A target effective electron mass among crystals that contain phosphorus

We look for a crystal among 11 crystals that contain phosphorus whose effective electron mass is 0.502 mₑ, to within 0.050 mₑ. Candidates are calculated one by one with GFN1-xTB in tblite.

The table below lists the band gap of each candidate, taken from earlier calculations.

<table>
<tr><th>candidate</th><th>structure</th><th>band gap (eV)</th></tr>
<tr><td>AlB3P2N2</td><td>Cm</td><td>0.838</td></tr>
<tr><td>B4P3N</td><td>Imm2</td><td>0.746</td></tr>
<tr><td>B2PN</td><td>R3m</td><td>1.303</td></tr>
<tr><td>B12BiSb2As3P6</td><td>Pm</td><td>1.109</td></tr>
<tr><td>B7P2N5</td><td>I-4m2</td><td>2.611</td></tr>
<tr><td>B3AsP2</td><td>Cmc2_1</td><td>2.342</td></tr>
<tr><td>B6PN5</td><td>P31m</td><td>5.415</td></tr>
<tr><td>B2PN</td><td>Ima2</td><td>1.599</td></tr>
<tr><td>GaB3P2N2</td><td>Cm</td><td>0.896</td></tr>
<tr><td>B3P2N</td><td>Imm2</td><td>2.079</td></tr>
<tr><td>AlB7P4N4</td><td>Pmm2</td><td>0.372</td></tr>
</table>

The choice is guided by what earlier results show for crystals that contain phosphorus: where the band gap is larger, the effective electron mass is mostly larger as well. Starting with AlB3P2N2, we obtain 0.325 mₑ. Too low. Moving to a larger band gap, the search takes B2PN (R3m), at 1.303 eV, which returns 0.701 mₑ. A straight line through the last two results puts the target at a band gap of about 1.057 eV. Of the remaining candidates, B12BiSb2As3P6 comes nearest (1.109 eV), and it gives 0.520 mₑ. This crystal is the one the search was for. It took three runs to find it.